We seek the biaxial strain in its plane at which Ge2SeS (single layer) attains a maximum zone-centre phonon frequency without LO shift of 322 cm⁻¹ to within 1 cm⁻¹, determining it through LDA calculations in VASP 6.6.1. Calculations are available only at 0, +1, +2 and +4 %, so the answer has to be drawn from these settings.

A calculation at 0 % provides the starting value of 312 cm⁻¹. A value that is too low at the very end of the range leaves only the settings on one side to be tried, and the search accordingly moved to +1 %, where the result was 315 cm⁻¹. Drawing a straight line through the last two points suggests roughly +3.3 %, so the run is made at the nearest setting, +4 %, which yields 324 cm⁻¹. With the target enclosed by the values at +1 % and +4 %, a run at the intermediate setting +2 % follows, giving 318 cm⁻¹. Although the neighbouring settings +2 % and +4 % bracket the target of 322 cm⁻¹, neither result lies within the tolerance, so no setting meets the requirement. Of the two, +4 % comes closest with 324 cm⁻¹, and linear interpolation places the target at about +3.3 %.